# Search for a target band gap among crystals that contain selenium

Calculations with HSE06 in VASP, made for one candidate at a time, are used to identify which of 14 crystals that contain selenium has a band gap of 0.95 eV, within 0.03 eV. Before these calculations, all structures had been relaxed using r2SCAN+D3(BJ). Listed below is the mean atomic mass of each candidate, known before the search.

| candidate | mean atomic mass (u) |
|---|---|
| HfSnSe2S2 (P3m1) | 86.5 |
| MoSeS (Pm) | 69.0 |
| GaIn3Se3S (P3m1) | 85.4 |
| Sn3Se5S (Cm) | 87.0 |
| GaSb3Te2Se2S2 (Cm) | 91.2 |
| WSe3 (P-42_1m) | 105.2 |
| WSeS (P-6m2) | 98.3 |
| Bi4Te3Se3 (R3m) | 145.6 |
| Mo2TeSeS2 (P3m1) | 77.1 |
| Pt2TeSeS2 (P3m1) | 110.1 |
| NbCuSe2O7 (Cmcm) | 38.8 |
| ScSb3Te2Se4 (Cm) | 98.1 |
| HgSnSe2 (R3m) | 119.3 |
| TiSn3SeS7 (Cm) | 58.9 |

Among crystals that contain selenium, a higher mean atomic mass has mostly gone with a smaller band gap in earlier results. The choice of candidate follows this.

The search starts with HgSnSe2, whose band gap is found to be 0.63 eV. The value is below the target. Moving to a lower mean atomic mass, the search turns to ScSb3Te2Se4 (98.1 u), which gives 0.97 eV. The result matches the target of 0.95 eV within the tolerance, so this is the crystal that was looked for.